### Finding a wanted net spin moment per atom among films with (001) faces

My question here is which of 9 films with (001) faces reaches a net spin moment per atom of 0.303 μB, with a tolerance of 0.040 μB. I answered it by calculating candidates one after another with PBEsol in the unnamed code. I begin with the mean nearest-neighbour distance of the candidates, known from earlier calculations and given in the table below.

```
candidate      crystal structure                     film  mean nearest-neighbour distance (Å)
Co3B(001)                   Pnma                    6.5 Å                               1.9565
HoBi(001)              rock salt                    6.3 Å                               3.1609
FeCoMoB4(001)                  –  12 Å, Co at the surface                               1.9241
Ti2Ag3(001)                    –  10 Å, Ti at the surface                               2.8458
GdNbO4(001)               I4_1/a                   11.0 Å                               1.9353
CuWO4(001)                  P2/c                    7.5 Å                               1.8152
V8Ni5Pd5(001)                  –   7 Å, Ni at the surface                               2.4562
Mg4VO5(001)                 I4/m                    6.4 Å                               2.1026
CoPtRh2(001)                   –   8 Å, Pt at the surface                               2.5124
```

To choose among the candidates, I rely on a trend seen in earlier results for films with (001) faces: where the mean nearest-neighbour distance is larger, the net spin moment per atom is mostly larger as well.

1. I began with CoPtRh2(001), for which the net spin moment per atom comes out as 0.706 μB.
2. The result is above the target. Moving to a smaller mean nearest-neighbour distance, I took Mg4VO5(001), at 2.1026 Å, which gives 0.300 μB.

That matches the target of 0.303 μB, and the search among the crystals is complete.